Crystals of space group P-4m2 that contain nitrogen: search for a given lattice parameter a

The question was which of 11 crystals of space group P-4m2 that contain nitrogen has a lattice parameter a of 3.439 Å, within 0.050 Å. We calculated the lattice parameter a for one candidate at a time with LDA in SIESTA.

We used the known mean atomic mass of the candidates, listed here.

| candidate | mean atomic mass (u) |
|---|---|
| AlIn5N6 | 57.09 |
| Ga4Sb3N | 82.27 |
| LiAgSnN2 | 52.31 |
| AlBN2 | 16.45 |
| In4Sb3N | 104.82 |
| Al4Sb3N | 60.90 |
| Sc2AlInN4 | 35.97 |
| YGaN2 | 46.66 |
| Sn2NCl | 71.72 |
| LiAgGeN2 | 43.09 |
| Ni2NCl | 41.71 |

We used a trend from earlier results for crystals of space group P-4m2 that contain nitrogen: those with a higher mean atomic mass mostly have a larger lattice parameter a.

The first candidate was In4Sb3N, and its lattice parameter a came out as 4.306 Å. This was too high, so a crystal with a lower mean atomic mass came next: Al4Sb3N, whose mean atomic mass is 60.90 u. It gave 4.032 Å. Since the result was too high, we chose Sc2AlInN4, with a lower mean atomic mass (35.97 u). Its result was 3.377 Å. A linear estimate gave about 38.33 u for the mean atomic mass. The closest candidate left was Ni2NCl, with 41.71 u, and it came out at 2.873 Å. For Ni2NCl, the value moved away from the target, which showed that the mean atomic mass was not the only factor. We carried on with the search. Since the result was too low, we chose AlIn5N6, with a higher mean atomic mass (57.09 u). Its result was 3.443 Å. This crystal met 3.439 Å, which ended the search after five runs.